The task is to find, among 13 crystals that contain selenium, one with a maximum zone-centre phonon frequency without LO shift within 10 cm⁻¹ of 350 cm⁻¹. Each candidate requires a separate PBE calculation in VASP.

Earlier calculations give the following values of mean nearest-neighbour distance for the candidates.

\begin{tabular}{lrr}
\hline
candidate & structure & mean nearest-neighbour distance (Å) \\
\hline
Cd4Te2SeS & P3m1 & 2.7093 \\
Pb5SeS4 & C2/m & 3.0049 \\
MgSeO4 & Cmcm & 1.7303 \\
Zr2HfTiSe8 & P-42m & 2.5969 \\
Sn2TeSe & R-3m & 3.0981 \\
ZnBeSe2 & P3m1 & 2.3092 \\
SrHfSb2Se2 & P4mm & 2.8864 \\
Mg5TeSe2S2 & I-4m2 & 2.5613 \\
MgCd2HgSe4 & Pmm2 & 2.6448 \\
Sn2Pb3Te3Se2 & I4mm & 3.0330 \\
ScGa2InSe6 & P-3m1 & 2.5969 \\
LuYSe2F2 & R-3m & 2.5786 \\
ScTaPb2Se6 & Fm-3m & 2.7605 \\
\hline
\end{tabular}

For crystals that contain selenium, earlier results indicate that the maximum zone-centre phonon frequency without LO shift is mostly lower where the mean nearest-neighbour distance is larger. The search uses this as a guide.

Run 1: Pb5SeS4, 210 cm⁻¹. Since the value lies below the target, ScTaPb2Se6 is chosen for its smaller mean nearest-neighbour distance of 2.7605 Å. It yields 273 cm⁻¹. A linear estimate gives about 2.4618 Å for the mean nearest-neighbour distance required. Among the candidates not yet calculated, Mg5TeSe2S2 is closest at 2.5613 Å. Its result is 344 cm⁻¹. This is the crystal sought. The search is complete after three runs.